# Matching a wanted minimum direct gap within a set of crystals that contain tellurium

We look for a minimum direct gap of 0.601 eV, within 0.070 eV, among 12 crystals that contain tellurium. Each candidate is calculated separately. The method is PBEsol+D3(BJ), the program GPAW. Before these calculations, all structures had been relaxed with r2SCAN. We start from the mean atomic mass, which is known for all candidates:

| candidate | structure | mean atomic mass (u) |
|---|---|---|
| MgTe | P4_2/mnm | 75.95 |
| AlInCu2Te4 | I-4 | 97.41 |
| TeO3 | R-3c | 43.90 |
| Cu2HgSiTeSeS2 | Cm | 78.31 |
| Zn5SnTe6 | P3m1 | 100.93 |
| Zn3Te2S | Cmc2_1 | 80.57 |
| Mg6Te2Se3S | P3m1 | 55.83 |
| Mg2ZnHgTe3S | Pmm2 | 91.18 |
| Cd2TeSe | I-42d | 107.85 |
| Be2TeSe | I-42d | 56.15 |
| MgCd2Te3 | Imm2 | 105.32 |
| CdCu2SiTe4 | I-42m | 97.25 |

Among crystals that contain tellurium, a higher mean atomic mass mostly goes with a smaller minimum direct gap. Earlier results show this. It guides our choice.

We start with AlInCu2Te4. The result is 0.458 eV. The result is too low. A crystal with a lower mean atomic mass should help. We choose Mg2ZnHgTe3S, at 91.18 u, and get 0.625 eV. We have found a match. Mg2ZnHgTe3S gives 0.625 eV.